This section finds the share of Te replaced by Se at which MgGa2Te4 (I-4) has a lattice parameter a of 5.900 Å, within 0.020 Å. The runs use MS1 in VASP 6.6.1. The calculations cover only the settings 0, 25, 50, 75 and 100 %.

The search starts at 25 %. This gives 6.147 Å. This is too high. One run does not show which way to go. So a second run is made at 75 %. It gives 5.909 Å. The result is close enough to the target. The search took two runs.